Selecting one of the crystals that contain phosphorus by its Young's modulus

The aim of this search is a Young's modulus of 86 GPa within 1 GPa among 10 crystals that contain phosphorus. The Young's modulus of each candidate was calculated individually with PBEsol+D3 in SIESTA.

For reference, the candidates and their formation energy, known from earlier calculations, are:

```
candidate	formation energy (eV/atom)
SiBPN4 (R3)	-1.0979
AsPTe3 (P2/m)	0.0579
MgCdGe2P4 (I-4)	-0.1955
In3AsP2 (C222_1)	-0.2026
Al3AsP2 (Imm2)	-0.5250
P2Te2Se (R-3m)	0.0501
In3AsP2 (Imm2)	-0.2023
AlTlAsP (R3m)	-0.1151
Al3SbAsP (P3m1)	-0.3176
AgBiPCl (R3m)	-0.2595
```

To choose among the candidates, I relied on earlier results for crystals that contain phosphorus: in these, the Young's modulus is mostly lower where the formation energy is higher.

The Young's modulus of P2Te2Se, the first candidate, is 83 GPa.

Since the result falls short of the target, the next candidate has a lower formation energy. I took AlTlAsP (-0.1151 eV/atom) and obtained 80 GPa.

The result for AlTlAsP moved away from the target, contrary to the rule of thumb, so the formation energy is clearly not the only factor. I continued the search from here. To raise the result, I turned to MgCdGe2P4, which has a lower formation energy of -0.1955 eV/atom. Its result is 86 GPa.

The search therefore ends here, with this crystal as the one sought.